To find the biaxial strain in the (100) plane that brings the in-plane stress of ScAlO3 (Cm) to 1.501 GPa (within 0.300 GPa), I ran a series of PET-OMat-S+D3(BJ) calculations with UPET 0.3.1. You can't pick an arbitrary value here. Runs are possible only at -1.5, -0.75, +0.75 and +1.5 %.

Starting at −0.75 %, the run gives −1.632 GPa. At this point the result is too low. The physics helps here: more stretching needs more tensile stress. So +1.5 % is the sensible next step, and it returns 3.096 GPa.

A linear estimate from the last two runs says about +0.74 %. So the next run is at +0.75 %, the nearest available, giving 1.537 GPa. That meets the target within the tolerance, and the search ends here.